Task: set the pressure so that the band gap of Y2HfGeO7 (Cm) is 2.963 eV, within 0.008 eV. Method: r2SCAN. Program: VASP. Calculations can be done at 0, 2.5, 5, 7.5 and 10 GPa and at no other setting.

First run at 0 GPa. Result: 2.808 eV. The value from the first run is too low. That run used an extreme setting, so only one direction is left. We take 2.5 GPa next. The result is 2.850 eV. A linear estimate from the last two runs gives about 9.2 GPa. The run is made at 10 GPa, the nearest setting. Result: 2.961 eV. The result is close enough to the target. No further run is needed.